Which of 16 crystals of space group P-3m1 has a density of 9.5 g/cm³, within 0.3 g/cm³? The density is calculated with LDA in SIESTA 5.4.2, one candidate at a time. The mean atomic mass of each candidate is already known and is listed below:

| candidate | mean atomic mass (u) |
|---|---|
| TaNbC | 95 |
| InAuI4 | 137 |
| PtPb2 | 203 |
| CaZn2As2 | 64 |
| ScGaN2 | 36 |
| TiSnS4 | 49 |
| Cd2HgF6 | 60 |
| AlBP2 | 25 |
| In3Ir2 | 146 |
| In2Te3 | 122 |
| Ca3Bi2 | 108 |
| Al6Co2Ni | 38 |
| ZrHfS4 | 66 |
| BTe | 69 |
| ZrHf3Se8 | 105 |
| CaPb2Bi2 | 174 |

To pick the next candidate, we use a trend seen in earlier results for crystals of space group P-3m1: a higher mean atomic mass mostly comes with a higher density. We start with AlBP2. Its density comes out as 2.9 g/cm³. The result is too low, so the search moves to a higher mean atomic mass. For InAuI4, with 137 u, the value is 7.1 g/cm³. Taking a straight line through the last two points, the target falls at a mean atomic mass of about 201 u. Nearest among the rest is PtPb2 at 203 u, giving 13.5 g/cm³. The last two results, joined by a straight line, point to a mean atomic mass of about 162 u. Of those left, CaPb2Bi2 with 174 u is nearest. It yields 8.5 g/cm³. After four runs, the search stops without a match. The results so far and the rule behind the search say that the wanted crystal should have a mean atomic mass between 174 u and 203 u. None of the untried candidates falls in that range. The closest result was that of CaPb2Bi2, with 8.5 g/cm³.